Finding the strain along [1-100] under uniaxial stress that gives YB2 (P6/mmm) the wanted uniaxial stress

This search concerns YB2 (P6/mmm). We want the strain along [1-100] under uniaxial stress at which its uniaxial stress is 2.997 GPa, within 0.500 GPa. All runs use PBEsol in ABINIT. Only the settings -1.5, -0.75, +0.75 and +1.5 % can be used for the runs.

First we calculate at +1.5 %. This gives 5.205 GPa. The value so far is too high. Since more stretching needs more tensile stress, we move to -0.75 %. It gives -2.773 GPa. We draw a straight line through the last two results. It meets the target at about +0.88 %. We run at +0.75 %, the closest setting we have, and get 2.677 GPa. This is close enough to 2.997 GPa. We stop after three runs.